**Thickness of a film with (001) faces as a control on the density of states near the Fermi level of MgAl2Cu (Cmcm)**

The aim here is to find the thickness of a film with (001) faces at which MgAl2Cu (Cmcm) attains a density of states near the Fermi level of 0.35 states/eV per atom, to within 0.02 states/eV per atom. The density of states near the Fermi level is computed with PBEsol in VASP. It should be kept in mind that the calculations were restricted to 3.6, 7.1, 10.7 and 14.2 Å.

At 3.6 Å, the initial run returns 0.81 states/eV per atom. Starting from an end setting, the search obtained a value above the target, so only settings on the opposite side remain under consideration. Of these, 10.7 Å is taken next and gives 0.42 states/eV per atom.

The change was in the right direction but too small, so we go on to 14.2 Å and obtain 0.36 states/eV per atom. That result is close enough to the target, so no further runs are needed. In total the search took three runs.